Pressure as a handle on the lattice parameter a of FeRu (Cmmm)

So, for FeRu (Cmmm), we're looking for the pressure where the lattice parameter a comes out at 2.83 Å, within 0.01 Å. Each run is a PET-OMat-S calculation in UPET. Here the choice is fixed in advance: a run is possible at 0, 4, 8, 12 and 16 GPa and at no other setting.

The first run, at 0 GPa, gives 2.85 Å. Here is the reasoning. The value is too high, and pressure usually shortens the lattice parameters. Following that, we pick 8 GPa and get 2.81 Å. From a linear estimate based on the last two runs, the target should be near 4.0 GPa, so the next run is at 4 GPa, the nearest available, giving 2.83 Å. Close enough to 2.83 Å, and the search ends after three runs.